This search goes through 11 films with (100) faces to find a surface energy of 1.14 J/m² within 0.04 J/m². The calculations use MACE-MPA-0+D3(BJ) in MACE, one candidate at a time. For each candidate, the mean nearest-neighbour distance has been calculated before. These values are summarised in the table that follows.

```json
[
  {"candidate": "In2SeS(100)", "crystal structure": "Pmn2_1", "film": "4.0 Å", "mean nearest-neighbour distance (Å)": 2.6140},
  {"candidate": "GeO2(100)", "crystal structure": "Pbcn", "film": "8.7 Å", "mean nearest-neighbour distance (Å)": 1.8520},
  {"candidate": "GaInTeS(100)", "crystal structure": "Pmn2_1", "film": "4.1 Å", "mean nearest-neighbour distance (Å)": 2.6348},
  {"candidate": "Ga2InAs2P(100)", "crystal structure": "Imm2", "film": "8.1 Å", "mean nearest-neighbour distance (Å)": 2.4354},
  {"candidate": "SrSnO3(100)", "crystal structure": "Pnma", "film": "5.8 Å", "mean nearest-neighbour distance (Å)": 2.1067},
  {"candidate": "MgGeO3(100)", "crystal structure": "C2/m", "film": "6.2 Å", "mean nearest-neighbour distance (Å)": 1.8330},
  {"candidate": "SrCaTi2O6(100)", "crystal structure": "I-42m", "film": "5.4 Å", "mean nearest-neighbour distance (Å)": 1.9590},
  {"candidate": "K4IrO4(100)", "crystal structure": "I4/m", "film": "15.6 Å", "mean nearest-neighbour distance (Å)": 2.2397},
  {"candidate": "HgTe(100)", "crystal structure": "zinc blende", "film": "6.9 Å", "mean nearest-neighbour distance (Å)": 2.7977},
  {"candidate": "Sr2MgB2O6(100)", "crystal structure": "C2/m", "film": "8.0 Å", "mean nearest-neighbour distance (Å)": 1.6637},
  {"candidate": "Mg5ZnO6(100)", "crystal structure": "C2/m", "film": "19.2 Å", "mean nearest-neighbour distance (Å)": 2.1000}
]
```

We rely on a trend found in earlier results for films with (100) faces. A larger mean nearest-neighbour distance there mostly comes with a lower surface energy. This trend informs which candidate to try.

The search starts with HgTe(100), which gives 0.27 J/m². Since the value is too low, K4IrO4(100) is taken next for its smaller mean nearest-neighbour distance of 2.2397 Å. The result is 0.67 J/m². Too low a result calls for a smaller mean nearest-neighbour distance. The candidate SrCaTi2O6(100), at 1.9590 Å, gives 1.15 J/m². The crystal therefore meets the target. No further candidates were examined.